Here is how I found the strain along [001] under uniaxial stress at which NdS (rock salt) has a uniaxial stress of 1.46 GPa, to within 0.30 GPa. All runs were done with CHGNet 0.3.0 in the chgnet package. Runs are possible only at -2.4, -1.2, +1.2 and +2.4 %, so that is the set of settings to choose from.

To begin with I tried -2.4 %, which gave -3.47 GPa.

The value so far was too low, and since more stretching needs more tensile stress, the next setting had to lie on the side that corrects this. I chose +1.2 %, which gave 1.45 GPa.

This run, at +1.2 %, gave 1.45 GPa, which is close enough to 1.46 GPa, and so two runs were enough.